We want to find the pressure at which the change in volume per atom of Si2Ge (Imma) reaches -1.734 %, within 0.200 %. To answer this, we run calculations with LDA in VASP 6.6.1. Our runs are limited to the settings 1.5, 3, 4.5 and 6 GPa.

We begin with a run at 3 GPa, which gives -3.115 %. Because the result is too low and one run gives no direction, we add a run at 4.5 GPa, which yields -4.495 %.

The last two runs suggest, by a straight line, that the target lies at about 1.5 GPa. We therefore run at 1.5 GPa, the closest available choice, and get -1.624 %. This meets the target of -1.734 % within the tolerance, and the search finishes after three runs.

To keep track of the steps, the table below sets out every run in the order in which it happens.

```
pressure (GPa)  change in volume (%)
3                             -3.115
4.5                           -4.495
1.5                           -1.624
```